Mean nearest-neighbour distance of Al3AsP2 (P3m1) as a function of biaxial strain in the (0001) plane

At which biaxial strain in the (0001) plane does the mean nearest-neighbour distance of Al3AsP2 (P3m1) come to 2.391 Å, within 0.001 Å? The question is addressed by calculations with SCAN, carried out in GPAW. Because the runs were restricted to 0, +0.8, +1.6 and +2.4 %, intermediate settings are not considered here.

The search begins at +0.8 %, where the result is 2.387 Å.

Given that stretching a crystal usually moves its atoms apart, and that the present value is too low, the setting +2.4 % follows. Its result is 2.395 Å.

According to a linear estimate from the last two runs, the target lies at about +1.60 %. A run at the nearest available setting, +1.6 %, gives 2.391 Å.

That value is acceptable, and the search is complete.